## Finding the pressure that gives Ca2LiOsO6 (Fm-3m) the wanted mean nearest-neighbour distance

At which pressure does the mean nearest-neighbour distance of Ca2LiOsO6 (Fm-3m) reach 2.0442 Å, within 0.0020 Å? I answer this question with PBE calculations in the unnamed plane-wave code. I can only run the calculation at the following settings: 0, 3, 6 and 12 GPa.

My first run is at 0 GPa. The result is 2.0599 Å.

My result is too high at this point. Since pressure usually brings the atoms closer together, the next setting should be 6 GPa. It gives 2.0374 Å.

A straight line through the last two runs reaches the target at about 4.2 GPa. The nearest setting available is 3 GPa, which gives 2.0480 Å.

No setting meets the tolerance. The target of 2.0442 Å lies between the results for 3 GPa and 6 GPa, which are neighbours, but neither is close enough. The closest is 3 GPa, with 2.0480 Å. A straight line between the two results reaches the target at about 4.1 GPa.

I collect every run described above in the following table, in the order in which they were made.

```
pressure (GPa)  mean nearest-neighbour distance (Å)
0                                            2.0599
6                                            2.0374
3                                            2.0480
```